Goal: a band gap of 0.403 eV for Al2In2BN5 (R3m), within 0.005 eV, by varying the pressure. All runs use PBE in Quantum ESPRESSO. Each run must use one of the following settings: 0, 3, 6 and 12 GPa.

The first run, at 0 GPa, gives 0.363 eV.
The value from the first run, made at an end of the range, is too low. The settings left all lie on one side. The next run uses 6 GPa and yields 0.413 eV.
The target is bracketed by 0 GPa and 6 GPa. A run at 3 GPa, in between, gives 0.390 eV.
The target 0.403 eV lies between the results for the neighbouring settings 3 GPa and 6 GPa, but neither is within the tolerance. The closest is 6 GPa, with 0.413 eV. A straight line between the two results reaches the target at about 4.7 GPa.